Target lattice parameter b of Bi3SbSe6 (single layer) and the share of Se replaced by S that yields it

Using GPAW with PBEsol, we locate the share of Se replaced by S at which Bi3SbSe6 (single layer) reaches a lattice parameter b of 6.8804 Å to within 0.0070 Å. The available settings are limited to 0, 8.3, 41.7, 91.7 and 100 %.

The search begins at 41.7 %, which gives 6.9832 Å. The value exceeds the target. To find the direction, we run a second calculation at 91.7 %, which gives 6.8824 Å. The search therefore ends after two runs, since the result falls within the tolerance.